We want to find, among 11 crystals of space group Imma that contain nickel, a crystal whose density is 5.5 g/cm³, allowing 0.2 g/cm³. The density is calculated for one candidate after another with PET-OMat-S in UPET. Each candidate's mean atomic mass is known in advance. Here they are.

```
candidate   mean atomic mass (u)
TiZnNiO4                      34
FeNiO2                        37
YNiIr                        113
Li2NiP2O7                     21
FeNiB2                        34
Al4CoNi2Rh                    48
HfCoNi                        99
MnZnNiO4                      35
ZnCoNiO4                      35
MgZnNi                        49
MnFeNi5Pt                     75
```

For crystals of space group Imma that contain nickel, earlier results suggest that where the mean atomic mass is higher, the density is mostly higher as well. That points us toward the next candidate. The search begins with TiZnNiO4, whose density turns out to be 5.1 g/cm³. Since the value is too low, we pick a candidate with a higher mean atomic mass. That is FeNiO2, at 37 u, which yields 6.1 g/cm³. Too high. The next candidate, MnZnNiO4, has a lower mean atomic mass of 35 u and gives 5.4 g/cm³. The value for MnZnNiO4, 5.4 g/cm³, meets the target of 5.5 g/cm³, and we needed three runs in total.